The aim is to find the share of Nb replaced by V at which the volume per atom of Nb3Pt (Pm-3n) reaches 16.46 Å³, to within 0.20 Å³. This is answered with PBEsol calculations in VASP. The available runs are restricted to 0, 16.7, 66.7, 83.3 and 100 %.

Run one is made at 66.7 % and gives 14.65 Å³.
This is below the target, and a single run does not show which way to move, so a second run is made at 83.3 %. It gives 14.05 Å³.
On a linear estimate from the two most recent runs, the target lies near 17 %. A run at 16.7 %, the nearest available setting, gives 16.34 Å³.
With this the target of 16.46 Å³ is met to within tolerance, and no further runs are needed.